## Density of Cd4Pb4SeS7 (Cm) as a function of strain along [001] under uniaxial stress

This entry determines the strain along [001] under uniaxial stress at which Cd4Pb4SeS7 (Cm) attains a density of 5.840 g/cm³, within a tolerance of 0.005 g/cm³. The calculations use PBEsol and were run in VASP 6.6.1. It should be understood that results can be obtained solely at -1.2, 0, +1.2 and +2.4 %.

The initial run is made at 0 %. It gives 5.803 g/cm³.

The value obtained so far is too low. Since stretching a crystal usually lowers its density, the next run is made at −1.2 %, which gives 5.841 g/cm³.

This value lies within the tolerance, so no further runs are needed.

If one interpolates between the runs, the setting for exactly 5.840 g/cm³ is about −1.17 %.